Search among 14 crystals that contain germanium for an effective electron mass of 0.60 mₑ within 0.07 mₑ, calculating one candidate at a time with PBEsol in VASP 6.6.1.

Band gap for each candidate, from earlier calculations:

| candidate | structure | band gap (eV) |
|---|---|---|
| Zr3GeO8 | P-43m | 4.0 |
| TlAgGeF6 | F-43m | 2.9 |
| GePbB2O6 | R-3 | 3.7 |
| HfSi2GeO8 | Pmm2 | 2.8 |
| MgZn3Si2Ge2O12 | P1 | 2.9 |
| ZrHf2GeO8 | P2/m | 2.6 |
| ZrSiGe4N8 | R3m | 1.8 |
| HfGeSn2O8 | Immm | 1.4 |
| ZrGe2SnO6 | Fm-3m | 1.6 |
| Zn4Si3GeN8 | P1 | 3.1 |
| BaAlGeH | P3m1 | 0.7 |
| Ge3Te2S | Cm | 0.4 |
| Zr2TiGeO8 | I-4 | 3.2 |
| Hf4Ni4GeSn3 | P-43m | 0.4 |

Earlier results for crystals that contain germanium show that those with a larger band gap mostly have a larger effective electron mass. This guides the choice.

Start with BaAlGeH. Its effective electron mass is 0.26 mₑ.

That is too low, so the next candidate has a larger band gap: HfGeSn2O8, with 1.4 eV. It gives 0.26 mₑ.

The result is too low, so ZrGe2SnO6 follows, its band gap larger at 1.6 eV. Result 0.30 mₑ.

The value lies below the target, and a candidate with a larger band gap is taken: ZrSiGe4N8 (1.8 eV), which gives 0.23 mₑ.

The result for ZrSiGe4N8 goes the wrong way. Band gap does not decide everything. Search goes on. To go up, the next choice is ZrHf2GeO8, whose band gap of 2.6 eV is larger. It gives 0.55 mₑ.

That meets the target. The search ends with this crystal after five runs.